I searched 10 crystals of space group Cm for a bulk modulus of 132 GPa within 2 GPa. The bulk modulus of each candidate was computed individually with CHGNet 0.3.0 in the chgnet package. For each candidate, the mean nearest-neighbour distance was already available from earlier calculations. These values are as follows.

```
candidate,mean nearest-neighbour distance (Å)
MgCdCu4O6,1.9811
Ca2Fe2BrClO4,2.2233
ZnCoO2,1.9988
MgMnSO,2.2693
ZnCdO2,2.0705
MgCdCo4O6,2.0087
CdCo2O3,2.0225
W3MoO12,1.8445
Ta3SbN4O4,1.9545
Hf2TiNbO8,1.9603
```

For crystals of space group Cm, earlier results indicate that the bulk modulus is mostly lower where the mean nearest-neighbour distance is larger. I chose the candidates accordingly.

I began with ZnCdO2, which gave 103 GPa. As the result was below the target, the next candidate needed a smaller mean nearest-neighbour distance. Ta3SbN4O4, with 1.9545 Å, gave 175 GPa. A straight line through the last two results put the target at a mean nearest-neighbour distance of about 2.0238 Å. Of the remaining candidates, CdCo2O3 came nearest (2.0225 Å) and gave 90 GPa. I estimated the required mean nearest-neighbour distance at about 1.9889 Å with a straight line through the last two points. MgCdCu4O6, at 1.9811 Å, was the closest match left and gave 115 GPa. From the last two results, a linear estimate pointed to a mean nearest-neighbour distance of about 1.9529 Å. Among the remaining candidates, Hf2TiNbO8 was closest, with 1.9603 Å, and its result was 133 GPa. That places the crystal within the tolerance, and the search among the candidates ended there.